Finding the share of As replaced by Sb that gives Al4As3P (P-43m) a chosen mean nearest-neighbour distance

Using PET-OMat-S+D3(BJ) in UPET, we look for the share of As replaced by Sb that brings the mean nearest-neighbour distance of Al4As3P (P-43m) to 2.5093 Å, within 0.0050 Å. We can run calculations at 0, 33.3, 66.7 and 100 % and at no other settings.

The first run, at 33.3 %, gives 2.4453 Å.

The value is too low, but one run alone does not tell us which way to move. A second run at 66.7 % gives 2.4788 Å.

Drawing a straight line through the last two results puts the target at roughly 97 %. We therefore run at 100 %, the closest setting available, and get 2.5092 Å.

The result lies within the tolerance, which ends the search after three runs.